The search described here concerns the share of Ag replaced by Na at which the lattice parameter c of CuAgCl2 (P3m1) attains 6.8150 Å, allowing a deviation of 0.0010 Å. It relies on calculations with PBEsol, run in GPAW. Results can be obtained at 0, 33.3, 66.7 and 100 %, and at no other settings.

An initial calculation at 66.7 % yields 6.8116 Å.

The value falls short of the target, but one run gives no indication of the direction to take. A second run at 0 % gives 6.8321 Å.

Since the runs at 0 % and 66.7 % enclose the target, a setting between them, 33.3 %, is chosen next. It yields 6.8153 Å.

The result is therefore close enough to the target of 6.8150 Å, and the search ends after three runs.

Interpolation between the runs places the exact value of 6.8150 Å at about 36.0 %.

All of the runs are collected below, in the sequence in which they were made.

```
share replaced (%),c (Å)
66.7,6.8116
0,6.8321
33.3,6.8153
```